Which of the crystals that contain niobium reaches a target formation energy

To identify which of 13 crystals that contain niobium has a formation energy of -0.54 eV/atom within 0.10 eV/atom, we calculate the candidates one at a time with PBEsol in VASP.

Earlier calculations provide the mean nearest-neighbour distance for every candidate, as the following table shows.

| candidate | structure | mean nearest-neighbour distance (Å) |
|---|---|---|
| TaNbW2 | P2/m | 2.770 |
| Nb4SbAsN2 | Pc | 2.239 |
| HfNb2VO8 | P2/m | 1.990 |
| Hf2Nb2CN3 | Pm | 2.196 |
| TaNb2VO8 | C222 | 1.978 |
| TiNb5CrWC4 | Pm | 2.104 |
| Nb8AlNi2Si | P422 | 2.545 |
| NbW4C5 | P-6m2 | 2.189 |
| NbBiAs2I2 | Imm2 | 2.710 |
| Ti2NbO6 | C222 | 1.836 |
| Nb2Al3Co3 | P-4m2 | 2.636 |
| Sr3Nb2SnO9 | P-3m1 | 2.175 |
| NbWAsP3 | Cm | 2.439 |

Among crystals that contain niobium, a larger mean nearest-neighbour distance mostly goes with a higher formation energy in earlier results. We use this trend to choose the next candidate. The search begins with Ti2NbO6, which yields -2.81 eV/atom. Since the result is too low, the next candidate has a larger mean nearest-neighbour distance. For NbWAsP3 (2.439 Å), we obtain -0.54 eV/atom. This crystal therefore matches the target of -0.54 eV/atom, and the search stops after two runs.